Among 11 crystals of the CsCl type, one is sought whose lattice parameter a equals 4.466 Å, to within 0.060 Å. Candidates are calculated one after another with PW91, using GPAW.

The following table lists the candidates together with their mean atomic mass, which is already known.

```
candidate,mean atomic mass (u)
NiSi,43
MgAg,66
AlNi,43
KI,83
ZrSi,60
SrHg,144
AlCo,43
TlI,166
TiCu,56
CsI,130
RbI,106
```

Earlier results for crystals of the CsCl type show that those with a higher mean atomic mass mostly have a larger lattice parameter a, and this tendency guides the choice of candidates.

The search begins with MgAg, for which the calculation gives 3.331 Å. This result is too low, so a crystal with a higher mean atomic mass is taken next: CsI, whose mean atomic mass is 130 u. It gives 4.656 Å. As the result is too high, RbI is chosen next, its mean atomic mass of 106 u being lower. It produces 4.479 Å. This crystal thus satisfies the condition of the search, which ends here.